The aim is to find, among 14 films with (110) faces, a crystal whose ionisation energy is 8.29 eV within 0.10 eV. We calculate one candidate after another, using PBEsol in GPAW. Earlier calculations provide the mean nearest-neighbour distance of every candidate. We collect them in the following table.

| candidate | crystal structure | film | mean nearest-neighbour distance (Å) |
|---|---|---|---|
| SnSiO4(110) | C222_1 | 15.3 Å | 1.6976 |
| GaCuSe2(110) | I-42d | 3.9 Å | 2.3491 |
| AlSb(110) | zinc blende | 8.7 Å | 2.6520 |
| BAs(110) | zinc blende | 13.5 Å | 2.0444 |
| CsLi2Cl3(110) | Cmcm | 14.6 Å | 2.5056 |
| AgGaS2(110) | I-42d | 8.0 Å | 2.3099 |
| Li2S(110) | antifluorite | 6.1 Å | 2.4057 |
| AlAs(110) | zinc blende | 10.0 Å | 2.4447 |
| SiO2(110) | C222_1 | 4.3 Å | 1.6406 |
| CuBr(110) | zinc blende | 15.8 Å | 2.3876 |
| Cs3I2Br(110) | P4/mmm | 9.4 Å | 3.7394 |
| GeO2(110) | rutile | 12.5 Å | 1.8577 |
| CdSnAs2(110) | I-42d | 6.5 Å | 2.5944 |
| SnSe(110) | rock salt | 12.6 Å | 2.7833 |

Among films with (110) faces, a larger mean nearest-neighbour distance has mostly gone together with a lower ionisation energy in earlier results. This helps us decide which candidate to try.

We start with BAs(110), which gives 5.11 eV. The result is below the target, so we pick a crystal with a smaller mean nearest-neighbour distance. SiO2(110), at 1.6406 Å, gives 8.36 eV. So this is the crystal in question, and no further candidates need to be checked.